### Adjusting strain along [100] under uniaxial stress to set the volume per atom of Si7C (Pm)

For Si7C (Pm), the strain along [100] under uniaxial stress giving a volume per atom of 17.579 Å³, within 0.030 Å³, was sought. The runs used PBE in SIESTA. Runs were available for -4.5, -3, -1.5 and 0 %, and only for these.

Starting at 0 %, the calculation returned 17.760 Å³. It is known that stretching a crystal usually gives it more volume. With the value too high, -1.5 % was chosen next and gave 17.574 Å³. The search ended here, since the result was within the tolerance.